Goal for Si5C (I-4m2): find the shear strain between [100] and [001] that gives a mean nearest-neighbour distance of 2.1668 Å, to within 0.0004 Å. Runs are done in UPET at the PET-OMat-S level. We can set up runs at 0, +0.75, +1.5 and +2.25 % and at no other setting.

Beginning with 0 %, the value comes out at 2.1753 Å.

Too high on the first run, which already used an extreme setting. The remaining choices all lie on one side. Trying +1.5 %: 2.1696 Å.

The last two runs, joined by a straight line, put the target near +2.24 %. Next is +2.25 %, the nearest available, with 2.1666 Å.

That is within the tolerance of the target, so the search stops here.